There are 17 crystals of space group I-4 to choose from. We want one with a minimum direct gap of 3.27 eV, give or take 0.10 eV. We calculate one candidate at a time with PBEsol in GPAW.

Earlier calculations give the mean nearest-neighbour distance for each candidate. They are listed in the table below.

```
candidate   mean nearest-neighbour distance (Å)
AlAu2BSe4                                 2.246
ZnGa2S4                                   2.308
CaCdMo2O8                                 1.877
SbPS4                                     2.174
AlSbO4                                    1.781
BaSrZrTiO6                                2.134
TiSiO4                                    1.662
Ga2CdS4                                   2.336
Al5AsP4                                   2.380
MgAg2SiTe4                                2.620
YScAg2H8                                  1.885
Zr2HfSnS8                                 2.483
HfTiGe2O8                                 1.839
SnPbS4                                    2.426
Mg2SiSnAs4                                2.457
HfSnS4                                    2.396
BaCdWMoO8                                 1.904
```

Among crystals of space group I-4, a larger mean nearest-neighbour distance mostly goes with a smaller minimum direct gap. This is known from earlier results. It guided my choice.

For ZnGa2S4, the first candidate, we get 2.25 eV. This is too low. So we pick a crystal with a smaller mean nearest-neighbour distance: BaSrZrTiO6, with 2.134 Å. It gives 2.50 eV. That value is too low. We move to a smaller mean nearest-neighbour distance and take BaCdWMoO8, whose mean nearest-neighbour distance is 1.904 Å. The result is 2.62 eV. The result is below the target. The next candidate should have a smaller mean nearest-neighbour distance. We choose AlSbO4, at 1.781 Å. It gives 3.32 eV. This result is within the tolerance, so the search is over. This is the crystal we wanted.